The question addressed here was at which strain along [0001] under uniaxial stress the volume per atom of MgGeN2 (P3m1) would equal 12.037 Å³ to within 0.020 Å³. It was answered with r2SCAN calculations in VASP. The grid of settings comprised -1.5, 0, +1.5 and +3 % only.

Starting at 0 %, we obtained 11.932 Å³.

Because stretching a crystal usually gives it more volume, and the result up to that point was too low, +1.5 % was chosen next. It gave 12.048 Å³. The result met the target of 12.037 Å³ within the tolerance, so no further runs were made.